# Searching among crystals of two elements for a given mean nearest-neighbour distance

We have 12 crystals of two elements and want one with a mean nearest-neighbour distance of 2.53 Å, allowing 0.04 Å. Calculations with rev-vdW-DF2 in VASP are made for one candidate at a time.

Each candidate's mean atomic mass is already available. The table below collects these values.

```
candidate	mean atomic mass (u)
CuO2 (R-3m)	32
NbTe2 (R3m)	116
PdSe2 (P6_3/mmc)	88
TiH2 (fluorite)	17
MnBr2 (C2/m)	72
InCd (CsCl type)	114
Sb2Se3 (C2/m)	96
Zr3Te4 (R-3m)	112
BeCl2 (Ibam)	27
Ge2C3 (R3m)	36
BSe (P-3m1)	45
HfCl3 (P6_3/mcm)	71
```

Earlier results for crystals of two elements show that those with a higher mean atomic mass mostly have a larger mean nearest-neighbour distance. We use this to guide the choice.

1. Our first candidate, Ge2C3, has a mean nearest-neighbour distance of 1.81 Å.
2. The result is below the target. We therefore try Sb2Se3, with a higher mean atomic mass of 96 u, and obtain 2.68 Å.
3. Joining the last two results by a straight line, we expect the target at a mean atomic mass near 86 u. The closest remaining candidate is PdSe2 (88 u), which gives 2.57 Å.

The search is finished, since this crystal comes close enough to 2.53 Å. It took three runs.